Using SIESTA 5.4.2 with LDA, we calculate the mean nearest-neighbour distance of 11 crystals of space group P6_3/mmc one by one until one comes to 2.1380 Å, within 0.0500 Å. We start from the mean atomic mass of each candidate, already available and shown below.

| candidate | mean atomic mass (u) |
|---|---|
| Li3Sb | 36 |
| AgBiO2 | 87 |
| NaAuSe | 100 |
| BAs | 43 |
| CaCN2 | 20 |
| BaAgP | 92 |
| TiC | 30 |
| Li2Pt | 70 |
| MoN2 | 41 |
| WB2 | 68 |
| GaS | 51 |

Candidates are chosen using a trend seen in earlier results for crystals of space group P6_3/mmc. Those with a higher mean atomic mass mostly show a larger mean nearest-neighbour distance.

The first candidate is WB2, and its mean nearest-neighbour distance comes out as 1.9242 Å. The value is short of the target, so we pick AgBiO2, whose mean atomic mass is higher at 87 u. The calculation gives 2.1090 Å. This is within the tolerance, so this crystal is the one sought.